The question here is at which biaxial strain in the (0001) plane the in-plane stress of ZnBeTeSe (P3m1) reaches 1.087 GPa, to within 0.200 GPa. We answer it with PBE+D3(BJ) calculations in GPAW. The set of possible runs is fixed: -1.5, -0.75, +0.75 and +1.5 %.

At -1.5 %, the first value obtained is -2.216 GPa. The value so far is too low. Since more stretching needs more tensile stress, the next run moves to -0.75 %, which gives -1.085 GPa. The linear estimate based on the last two results is about +0.69 %, so the next run is at +0.75 %, the nearest available setting. It gives 1.003 GPa. That is within the tolerance, and the search is complete.